Which of 10 crystals of 5 elements has an effective electron mass of 1.103 mₑ, within 0.040 mₑ? The effective electron mass is calculated for one candidate at a time, with PBEsol in GPAW. All geometries had been relaxed with PBE prior to the calculations reported here. The band gap of each candidate is known from earlier calculations and is listed below.

| candidate | structure | band gap (eV) |
|---|---|---|
| MgHfTiPbO6 | R3m | 2.721 |
| Zn3Al2GaIn3O12 | Cm | 1.446 |
| Li2CuTeS3I | Cm | 0.987 |
| ScAl4GaIn2N8 | Cm | 1.874 |
| BaCaYPO6 | F-43m | 4.255 |
| NaLiNbSbS6 | R3 | 0.530 |
| RbKMg4As2S2 | C222 | 0.893 |
| LiZrTiBiO6 | Cm | 2.981 |
| Cs2AgAuI3Cl3 | Fmm2 | 0.853 |
| HfSiGe2N4O2 | P1 | 2.754 |

For crystals of 5 elements, earlier results suggest that the band gap and the effective electron mass tend to rise together. Candidates with a larger band gap are therefore expected to have a larger effective electron mass.

We start with Cs2AgAuI3Cl3, which gives 0.515 mₑ. To bring the value up, the search moves to a larger band gap. With 1.874 eV, ScAl4GaIn2N8 is chosen, and it gives 0.226 mₑ. The rule of thumb did not hold for ScAl4GaIn2N8, whose result lies further from the target. The band gap alone does not decide the outcome, and the search continues. To bring the value up, the search moves to a larger band gap. With 2.981 eV, LiZrTiBiO6 is chosen, and it gives 2.334 mₑ. A linear estimate based on the last two results points to a band gap of about 2.335 eV, and MgHfTiPbO6, the nearest remaining candidate at 2.721 eV, yields 1.097 mₑ. With this result, the search has found its crystal after four runs.